Which of 12 sheets that contain tellurium has an in-plane Young's modulus of 60 N/m, within 3 N/m? We calculate the in-plane Young's modulus with PET-OMat-S in UPET, one candidate at a time.

Earlier calculations give the mean nearest-neighbour distance of each candidate. Here they are.

| candidate | mean nearest-neighbour distance (Å) |
|---|---|
| CrTe2 | 2.706 |
| AlTe | 2.632 |
| GeSn2Te6 | 2.882 |
| In2TeSe | 2.781 |
| NbTeS | 2.597 |
| HfTiTe4 | 2.819 |
| WTeSe | 2.620 |
| Ga6Te2Se3S | 2.480 |
| VTe2 | 2.705 |
| W2TeSe3 | 2.581 |
| HfTe2 | 2.898 |
| TiW2Te3Se3 | 2.623 |

Among sheets that contain tellurium, a larger mean nearest-neighbour distance mostly goes with a lower in-plane Young's modulus, according to earlier results. That helps us pick the next candidate.

The first candidate is VTe2. Its in-plane Young's modulus comes out as 52 N/m. The result is too low. We move to a smaller mean nearest-neighbour distance and take AlTe (2.632 Å). It gives 22 N/m. The result for AlTe moved away from the target. That goes against the rule of thumb. So the mean nearest-neighbour distance is not all that counts. The search goes on. We are below the target. So we look for a smaller mean nearest-neighbour distance. Ga6Te2Se3S, at 2.480 Å, gives 61 N/m. This is the crystal we were looking for.